Find the biaxial strain in the (001) plane for which the volume per atom of TiTaAl6 (P4/mmm) equals 16.226 Å³, within 0.030 Å³. The calculations use PBE and run in GPAW. Only the following settings can be computed: -1, -0.5, 0, +0.5 and +1 %.

At 0 %, the first calculation gives 15.970 Å³. The value so far is too low. We know that stretching a crystal usually gives it more volume. So the next setting is +0.5 %, on the side this points to. It gives 16.097 Å³.

By a linear estimate, the target is reached at about +1.01 %. We take +1 %, the nearest setting. The run gives 16.225 Å³. This meets the target of 16.226 Å³ within the tolerance. The search took three runs.